Finding the share of Zr replaced by Ti at which LiZr (P4/nmm) reaches a target volume per atom

We want a volume per atom of 19.552 Å³ for LiZr (P4/nmm), within 0.100 Å³. The setting to change is the share of Zr replaced by Ti. All runs are PBEsol calculations in VASP 6.6.1. The choice is limited to 0, 25, 50, 75 and 100 %. A run at a setting in between is not possible.

At 100 %, the first run gives 18.010 Å³. The first run used the setting at one end of the range, and its result was too low. Only settings on one side remain. The next run uses 75 % and gives 18.829 Å³. A linear estimate puts the target at about 53 %. We choose the nearest setting, 50 %. The run gives 19.557 Å³. The result lies within the tolerance of the target value. We stop.